**Finding a crystal of the required band gap among crystals of space group C2**

Aim: find among 13 crystals of space group C2 one whose band gap is 3.3 eV, within 0.2 eV. Candidates are run one by one with HSE06@PBE in GPAW 26.7.0. Before these calculations, all structures were relaxed with r2SCAN.

Each candidate's mean atomic mass is already on hand and is given in the table below.

| candidate | mean atomic mass (u) |
|---|---|
| CdGe2SnO7 | 44 |
| Al2B3As5 | 46 |
| Li4GeCO6 | 17 |
| Zr3Si3N8 | 34 |
| ZnGe2SnO7 | 40 |
| Zn6TeS5 | 57 |
| Si3Sn3N8 | 39 |
| Mg3Zn3Al4N8 | 27 |
| Zr4Se7S | 79 |
| Al5As2P3 | 38 |
| K2Hg3Ge2S8 | 72 |
| Zn6Te5Se | 92 |
| SiGe3O8 | 31 |

As a guide: in earlier results for crystals of space group C2, a higher mean atomic mass usually came with a smaller band gap. We begin with Zr3Si3N8. Its band gap is calculated as 2.8 eV. That is too low, so a crystal with a lower mean atomic mass is next: Mg3Zn3Al4N8, whose mean atomic mass is 27 u. It gives 3.2 eV. This crystal is the one sought, and the search ends.